Which of 9 crystals of space group P-62m has a mean nearest-neighbour distance of 3.14 Å, to within 0.04 Å? To answer this, the mean nearest-neighbour distance is calculated candidate by candidate with PBE+D3(BJ), using GPAW.

To guide the search, we use the mean atomic mass, which is known for each candidate and is shown below.

```
candidate    mean atomic mass (u)
BaCl2                        69.4
AlB5P6                       22.2
Al3B3SbP2N3                  28.3
AlB5Sb6                      67.6
ZrHfBr3Cl3                   77.0
InB5P6                       29.6
AlB5N6                       13.8
Ba2H3NO6                     32.3
AlB5As6                      44.2
```

Since earlier results for crystals of space group P-62m show a larger mean nearest-neighbour distance mostly accompanying a higher mean atomic mass, this relation serves as a guide in the search.

We begin with InB5P6, and the calculation gives 1.91 Å. This is too low, so the next candidate should have a higher mean atomic mass. We choose BaCl2, whose mean atomic mass is 69.4 u, and obtain 3.14 Å. That agrees with the target of 3.14 Å closely enough, so this is the crystal in question, and the search stops.